**A crystal with a chosen Young's modulus among crystals that contain palladium**

Which of 8 crystals that contain palladium has a Young's modulus of 215.90 GPa, within 4.00 GPa? Each candidate is calculated in turn. The calculations use PET-OMat-S in UPET. The formation energy of every candidate is known from earlier calculations. It is listed below.

| candidate | formation energy (eV/atom) |
|---|---|
| CoNiPd2 (P3m1) | 0.053 |
| Ni2PdPt (R3m) | 0.013 |
| PdIrGe (Pm) | −0.249 |
| Co3Pd (Pmmm) | 0.047 |
| Pd4Pt2Ge3 (Amm2) | −0.505 |
| Mn2Ni5Pd (Pmmm) | −0.124 |
| Co3NiPdPt (Pmm2) | 0.000 |
| Co2Ni2Pd (R-3m) | 0.076 |

Earlier results for crystals that contain palladium show a trend. Those with a higher formation energy mostly have a higher Young's modulus. This guides the choice. The rule applies only to crystals that contain palladium.

The first candidate is Co3NiPdPt. Its Young's modulus comes out at 223.50 GPa. This lies above the target. The search moves to a lower formation energy. The candidate is Mn2Ni5Pd (−0.124 eV/atom), and it gives 216.41 GPa. This crystal is the one sought. The search ends.